This workflow searches for the strain along [010] under uniaxial stress that brings the uniaxial stress of Zr2Sn3Se10 (C2/m) to 1.5 GPa (tolerance 0.2 GPa). Each run is an r2SCAN+D3(BJ) calculation in VASP 6.6.1. The workflow supports runs at the following settings only: -1.6, -0.8, +0.8 and +1.6 %.

The search begins with a run at -0.8 %. The result is -0.9 GPa. Because more stretching needs more tensile stress and the current value is too low, the workflow selects +1.6 % as the next setting. It returns 1.6 GPa. That is within the tolerance of the target value, and no further runs are needed.